Solution sheet: elastic constant C11 of crystals with the Heusler structure that contain tin

We look for a crystal with an elastic constant C11 of 128.62 GPa, allowing 6.00 GPa. There are 11 candidates, all crystals with the Heusler structure that contain tin. The calculations use PBEsol in the unnamed code, one candidate at a time. Each candidate has a known formation energy from earlier calculations. See the table.

```
candidate  formation energy (eV/atom)
Ni2AgSn                       -0.0860
LiNi2Sn                       -0.2861
CoRu2Sn                        0.1637
AgPd2Sn                       -0.4135
LiCo2Sn                       -0.0400
MnNi2Sn                       -0.1643
AuPd2Sn                       -0.4070
LiPd2Sn                       -0.6665
MgNi2Sn                       -0.2962
VMn2Sn                        -0.0569
Ni2CuSn                       -0.1666
```

We choose by formation energy. For crystals with the Heusler structure that contain tin, a higher formation energy has mostly gone with a higher elastic constant C11. The calculation for AgPd2Sn comes first. It gives an elastic constant C11 of 158.44 GPa. Above the target. The next candidate, LiPd2Sn, has a lower formation energy of -0.6665 eV/atom. It gives 130.86 GPa. The result meets 128.62 GPa. This is the crystal we sought, found after two runs.